## Screening aluminium vacancies for their defect formation energy

Which of 14 aluminium vacancies has a defect formation energy of 1.8 eV, within 0.4 eV? To find out, the defect formation energy is calculated with PET-OMat-S+D3(BJ) in UPET 0.3.1 for one candidate at a time.

The table below lists the outward shift of the neighbours of each candidate, as known from earlier calculations.

<table>
<tr><th>candidate</th><th>crystal structure</th><th>defect</th><th>mean outward shift of neighbours (Å)</th></tr>
<tr><td>Al5GaN6</td><td>P3m1</td><td>Al vacancy (site 1 of 5), cell of 47 atoms</td><td>0.2</td></tr>
<tr><td>GaAlN2</td><td>Pmc2_1</td><td>Al vacancy, cell of 31 atoms</td><td>0.2</td></tr>
<tr><td>Al2O3</td><td>R3m</td><td>Al vacancy (6-fold site), cell of 34 atoms</td><td>0.2</td></tr>
<tr><td>Al2GaInN4</td><td>P222_1</td><td>Al vacancy (site 2 of 2), cell of 31 atoms</td><td>0.2</td></tr>
<tr><td>Al2SeS</td><td>–</td><td>Al vacancy (next to 1 Al and 3 Se), sheet, cell of 35 atoms</td><td>-0.7</td></tr>
<tr><td>AlGaO3</td><td>R32</td><td>Al vacancy, cell of 39 atoms</td><td>0.2</td></tr>
<tr><td>Al3InO6</td><td>R3</td><td>Al vacancy (site 1 of 3), cell of 39 atoms</td><td>0.2</td></tr>
<tr><td>Ga3AlN4</td><td>Cm</td><td>Al vacancy (site 1 of 2), cell of 31 atoms</td><td>0.2</td></tr>
<tr><td>ScAl2InO6</td><td>R3</td><td>Al vacancy (site 1 of 2), cell of 39 atoms</td><td>0.2</td></tr>
<tr><td>Ti2AlCuO6</td><td>R3</td><td>Al vacancy, cell of 39 atoms</td><td>0.2</td></tr>
<tr><td>Al8Se5S3</td><td>P3m1</td><td>Al vacancy (site 5 of 8), cell of 47 atoms</td><td>-0.7</td></tr>
<tr><td>Al2GaInO6</td><td>R3</td><td>Al vacancy (site 1 of 2), cell of 39 atoms</td><td>0.2</td></tr>
<tr><td>AlIn3P4</td><td>Pmm2</td><td>Al vacancy, cell of 31 atoms</td><td>-0.3</td></tr>
<tr><td>AlGa3As3P</td><td>Pm</td><td>Al vacancy, cell of 31 atoms</td><td>-0.3</td></tr>
</table>

To guide the choice, we rely on earlier results for aluminium vacancies: in these, a larger outward shift of the neighbours is mostly found together with a higher defect formation energy. Our first calculation is for the Al vacancy in Ti2AlCuO6, and the result is 6.5 eV. We are above the target, so a crystal with a smaller outward shift of the neighbours comes next. For the Al vacancy in AlIn3P4, with -0.3 Å, the value is 4.8 eV. This is too high, so the next candidate should have a smaller outward shift of the neighbours. We take the Al vacancy in Al2SeS, with an outward shift of the neighbours of -0.7 Å, and obtain 1.9 eV. This value lies within the tolerance of the target, so this crystal is the one we were looking for.